## Determination of the biaxial strain in the (001) plane that gives ZnCr2O4 (I4_1/amd) a specified effective hole mass

Calculations with PBEsol in VASP are used to find the biaxial strain in the (001) plane at which the effective hole mass of ZnCr2O4 (I4_1/amd) comes to 2.428 mₑ, to within 0.005 mₑ. Calculations are available only at 0, +0.75, +1.5 and +2.25 %.

The search begins at 0 %, where the result is 2.327 mₑ. A value that is too low at the very edge of the range leaves only one direction open. Accordingly, +1.5 % is tried next, with a result of 2.398 mₑ. A linear estimate from the last two runs places the target at about +2.13 %. The run is made at +2.25 %, the nearest available setting, and gives 2.431 mₑ. The value is thus close enough to the target of 2.428 mₑ, and the search concludes.